### Finding the biaxial strain in the (001) plane that gives HfNb2Pb3O9 (Cmmm) a chosen in-plane stress

Runs with PBEsol in Quantum ESPRESSO 7.5 are used to find the biaxial strain in the (001) plane that brings the in-plane stress of HfNb2Pb3O9 (Cmmm) to −11.399 GPa, within 1.000 GPa. The choice is limited to -2.4, -1.2, +1.2 and +2.4 %, since runs are possible only there.

The first run, at +2.4 %, gives 8.176 GPa. The value so far is too high. Since more stretching needs more tensile stress, the next setting is −1.2 %, which gives −5.063 GPa. By a straight line through the last two points the target lies at about −2.9 %. The run at −2.4 %, nearest to it, gives −10.857 GPa. The result is within the tolerance, and no further run is needed.